## InAs (zinc blende): the strain along [001] under uniaxial stress that gives a chosen uniaxial stress

The uniaxial stress of InAs (zinc blende) is to be brought to 0.56 GPa, within 0.08 GPa, by choosing the strain along [001] under uniaxial stress. The calculations use MACE 0.3.16 with MACE-MPA-0. Calculations can be done at -2.4, -1.2, +1.2 and +2.4 % and at no other setting.

The search begins at +1.2 %, with a result of 0.39 GPa.

It is known that more stretching needs more tensile stress. With the current value too low, the search continues at +2.4 %, which yields 0.81 GPa.

The results for the adjacent settings +1.2 % and +2.4 % enclose 0.56 GPa, yet each lies outside the tolerance. The closest result belongs to +1.2 % and amounts to 0.39 GPa. Joining the two results by a straight line gives an estimate of about +1.7 % for the target.